At which volume per atom does Ag (Pm-3m) have a pressure of 7.7 GPa, within 1.0 GPa? The calculations below, done with PBEsol in the unnamed plane-wave code, answer this. Runs are possible only at 17.045, 18.181, 19.369, 19.489, 20.83, 20.918 and 21.694 Å³.

I started at 17.045 Å³, which gives 16.1 GPa. The value so far is too high. Since a smaller volume means a higher pressure, the next run was 18.181 Å³, which gave 7.2 GPa. This meets the target of 7.7 GPa within the tolerance, and the search stops after two runs. By interpolation, the exact target of 7.7 GPa lies at about 18.1172 Å³.